# Screening crystals of space group Cmmm for a target maximum zone-centre phonon frequency without LO shift

Which of 10 crystals of space group Cmmm has a maximum zone-centre phonon frequency without LO shift of 880 cm⁻¹, within 20 cm⁻¹? The maximum zone-centre phonon frequency without LO shift is calculated for one candidate at a time with PBEsol in VASP.

The table below gives the mean atomic mass of every candidate, which is known in advance.

| candidate | mean atomic mass (u) |
|---|---|
| TiPt2 | 146 |
| TaPO4 | 46 |
| TaMo | 138 |
| TaNb | 137 |
| TaAl | 104 |
| SiSn2PbO8 | 50 |
| TiAl2 | 34 |
| MoSiO4 | 31 |
| Sr2I2O | 89 |
| Al3Ni2Ru | 50 |

The choice is guided by a trend seen in earlier results for crystals of space group Cmmm: those with a higher mean atomic mass mostly show a lower maximum zone-centre phonon frequency without LO shift. For the first candidate, SiSn2PbO8, the result is 757 cm⁻¹. To bring the value up, a crystal with a lower mean atomic mass is chosen: MoSiO4, at 31 u. It gives 878 cm⁻¹. With this result the target is met, and the search among the crystals is complete.